## Volume per atom as a selection criterion for crystals of space group Cm that contain oxygen

Which of 10 crystals of space group Cm that contain oxygen has a volume per atom of 15.75 Å³, within 0.10 Å³? The volume per atom is calculated for one candidate at a time with SevenNet-0 in SevenNet 0.13.0.

The mean atomic mass of each candidate is already known and is listed below.

| candidate | mean atomic mass (u) |
|---|---|
| Fe2BiSbO6 | 53.8 |
| CaHf2ZnO4F4 | 50.2 |
| Mg2Al3InO8 | 26.6 |
| MgZn6O7 | 37.8 |
| Sc2In4O9 | 46.2 |
| ZrHfGe2O8 | 45.2 |
| CdSnO3 | 55.8 |
| Ag2HgSiTe3O | 105.4 |
| In2SiGeO7 | 40.2 |
| Ta3MoO8 | 63.9 |

The choice is guided by earlier results for crystals of space group Cm that contain oxygen, in which a higher mean atomic mass is mostly accompanied by a larger volume per atom. The first candidate is Sc2In4O9, with a volume per atom of 12.36 Å³. The result falls short of the target. The next candidate is therefore Ta3MoO8, whose mean atomic mass is higher at 63.9 u, and it yields 14.14 Å³. The value lies below the target, so Ag2HgSiTe3O, whose mean atomic mass of 105.4 u is higher, is calculated next, giving 27.83 Å³. Outcome: no match found. The results gathered, taken together with the rule that steered the search, place the mean atomic mass of the wanted crystal between 63.9 u and 105.4 u. No remaining candidate has a mean atomic mass in that interval. Closest result: Ta3MoO8, with 14.14 Å³.